The task is to find the pressure at which Ba3ZrTi2O9 (Pmm2) has a density of 6.30 g/cm³. A deviation of 0.02 g/cm³ is allowed. Each run uses PET-OMAD-S in UPET 0.3.1. The runs are limited to 0, 1.5, 3 and 6 GPa.

The first setting tried is 0 GPa. It yields 6.12 g/cm³. So far the result is too low. Since pressure raises the density, we move to 1.5 GPa. The result is 6.18 g/cm³. The last step went the right way but not far enough. So we go further, to 6 GPa. It gives 6.37 g/cm³. Draw a straight line through the last two results. It meets the target near 4.3 GPa. The closest setting we can use is 3 GPa, which gives 6.25 g/cm³. The settings 3 GPa and 6 GPa are neighbours. The target of 6.30 g/cm³ lies between their results. Neither result is within the tolerance. The closer one is 3 GPa, with 6.25 g/cm³. A straight line between the two results reaches 6.30 g/cm³ at about 4.2 GPa.